Strain along [11-20] under uniaxial stress required for a target volume per atom in Si14GeC (P3m1)

At which strain along [11-20] under uniaxial stress does the volume per atom of Si14GeC (P3m1) reach 18.873 Å³, within 0.010 Å³? Calculations with PBEsol in VASP 6.6.1 answer this. Runs are available only at -0.8, 0, +0.8 and +1.6 %.

The run at +1.6 % comes first and gives 19.104 Å³. It is known that stretching a crystal usually gives it more volume. The value so far being too high, 0 % was chosen next and gave 18.948 Å³. A linear estimate points to roughly −0.77 %, so the next run is at the nearest setting, −0.8 %. It gives 18.868 Å³. The value is close enough to the target, so no further run is needed. The search took three runs.

The runs described above are collected below in chronological order.

```
strain (%)  volume per atom (Å³)
1.6                       19.104
0                         18.948
−0.8                      18.868
```